I used PET-OMat-S in UPET to find which of 12 crystals that contain nickel reaches a volume per atom of 12.4 Å³. The tolerance was 0.2 Å³, and each run covered one candidate. Below is the mean atomic mass of each candidate, known before the search.

| candidate | mean atomic mass (u) |
|---|---|
| NbNi3 (Pmmn) | 67.25 |
| CoNiPdPt (P4mm) | 104.78 |
| Al2NiO4 (spinel) | 25.24 |
| HfNi4As2 (P4_2/mnm) | 80.44 |
| Ni2Pt2WMo3 (Pmm2) | 122.40 |
| NiPdBiSb (P3m1) | 123.96 |
| Ni6MoSn (Pmm2) | 70.85 |
| NiSi (P6_3/mmc) | 43.39 |
| Ca2MgNiO6 (P4/mmm) | 25.91 |
| MnFe2Ni3 (Pmmm) | 57.12 |
| Co3NiSi8 (Pm-3m) | 38.35 |
| CaNiGeH (P4/nmm) | 43.10 |

Earlier results for crystals that contain nickel show that those with a higher mean atomic mass mostly have a larger volume per atom. I used that to choose among the candidates. MnFe2Ni3 came first. Its volume per atom is 11.4 Å³. That is too low. So the next candidate has a higher mean atomic mass: Ni6MoSn, at 70.85 u. It gives 12.3 Å³. That settles it, after two runs in total.